### Determination of the thickness of a film with (11-20) faces at which Al2PN (P3m1) attains a specified surface energy

Calculations with PBE in Quantum ESPRESSO 7.5 are carried out at several values of the thickness of a film with (11-20) faces until the surface energy of Al2PN (P3m1) lies within 0.020 J/m² of 0.287 J/m². The settings open to calculation are restricted to 5.2, 7, 8.7 and 10.5 Å.

The first calculation, at 7 Å, yields 0.353 J/m². The result lies above the target. To learn which way to go, a second calculation is made at 5.2 Å, giving 0.671 J/m².

The change moved away from the target, and 10.5 Å, in the opposite direction, is tried next, giving 0.180 J/m². Since the results at 7 Å and 10.5 Å bracket the target, 8.7 Å, which lies between the two, is tried next and gives 0.288 J/m². That result lies within the tolerance, and the search is complete.